For Ga2SbP (P-4m2), the task is to find the share of Sb replaced by As at which the mean nearest-neighbour distance equals 2.440 Å to within 0.004 Å. The runs below are PBE calculations done in VASP. The set of allowed settings is limited to 0, 33.3, 66.7 and 100 %.

The search begins with a run at 100 %, which gives 2.420 Å. The first run used a setting at one end of the range, and its value came out too low. Only settings on one side remain, so the next run uses 33.3 %. It gives 2.464 Å.

Following a straight line through the last two points, the target should lie near 70 %. So the next run is at 66.7 %, the closest setting, and gives 2.440 Å. That is close enough to 2.440 Å, and no further runs are needed.